## Locating a crystal with a given formation energy among crystals that contain gallium

Here the search runs over 10 crystals that contain gallium, seeking a formation energy of -1.1386 eV/atom within 0.0900 eV/atom. We compute one candidate at a time, with SevenNet-l3i5 in SevenNet. The mean nearest-neighbour distance of each candidate is known from earlier calculations and is listed below.

| candidate | structure | mean nearest-neighbour distance (Å) |
|---|---|---|
| ScGaN2 | Pmc2_1 | 2.0033 |
| Al3Ga2CuO8 | Cm | 1.8408 |
| Lu3GaInN5 | R3m | 2.3137 |
| LiGaO2 | P4_12_12 | 1.8848 |
| Y3Al4GaO12 | R3 | 1.9544 |
| Mn3Ga | I4/mmm | 2.5777 |
| AlGa5N6 | P3m1 | 1.9476 |
| GaInBi2O6 | P-3m1 | 2.2416 |
| LiGaTe2 | R3m | 2.6391 |
| Ga5SbAsPN2 | Cm | 2.1522 |

We choose with a rule drawn from earlier results for crystals that contain gallium: a larger mean nearest-neighbour distance mostly means a higher formation energy.

We start with LiGaTe2, whose formation energy comes out as -0.5530 eV/atom. The value exceeds the target, so we turn to a crystal with a smaller mean nearest-neighbour distance. For Mn3Ga, at 2.5777 Å, the result is -0.0191 eV/atom. The result for Mn3Ga runs against the guide and away from the target, which shows that the mean nearest-neighbour distance alone does not settle the matter. The search continues. To bring the value down, we pick GaInBi2O6, whose mean nearest-neighbour distance of 2.2416 Å is smaller. This yields -1.0676 eV/atom. This is the crystal we were looking for, and the search ends here.